# Finding a crystal with a wanted defect formation energy among point defects in crystals that contain gallium

Using r2SCAN in VASP, we will calculate the defect formation energy of 11 point defects in crystals that contain gallium one by one until we find one at 1.706 eV, allowing a deviation of 0.100 eV.

From earlier calculations we already know the maximum shift of a host atom of each candidate. The table lists them.

| candidate | crystal structure | defect | max. shift of a host atom (Å) |
|---|---|---|---|
| GaBP2 | R3m | P-on-B antisite, cell of 28 atoms | 0.38 |
| Al2Ga4As3P3 | Pm | Ga-on-Al antisite (site 2 of 2), cell of 24 atoms | 0.01 |
| Ga3In2Sb2P3 | R3m | P-on-Sb antisite (next to 3 Ga and 1 In), cell of 30 atoms | 0.27 |
| Ga7Sb2As4P | R3m | As-on-Ga antisite (site 5 of 7), cell of 42 atoms | 0.15 |
| Ga2InAsP2 | Cm | As vacancy, cell of 35 atoms | 0.67 |
| GaIn5P6 | P3m1 | Ga-on-P antisite (site 1 of 6), cell of 36 atoms | 0.13 |
| Al2GaInN4 | Pm | In-on-Ga antisite, cell of 32 atoms | 0.16 |
| Al3Ga2As5 | R3m | As-on-Ga antisite (site 2 of 2), cell of 30 atoms | 0.20 |
| Ga3BAs4 | P3m1 | As vacancy (site 3 of 4), cell of 31 atoms | 0.38 |
| Li2Ga2SiGe | P-4m2 | Ga-on-Si antisite, cell of 24 atoms | 0.04 |
| Al2GaIn2P5 | R3m | P vacancy (site 1 of 5), cell of 29 atoms | 0.49 |

Earlier results for point defects in crystals that contain gallium show that those with a larger maximum shift of a host atom mostly have a higher defect formation energy. We can use this to guide the choice. Starting with the As vacancy in Ga3BAs4, the calculation yields 3.142 eV. Because the result is too high, we choose the In-on-Ga antisite in Al2GaInN4, whose maximum shift of a host atom of 0.16 Å is smaller. Its result is 1.652 eV. Here we have found the crystal we wanted, after two runs.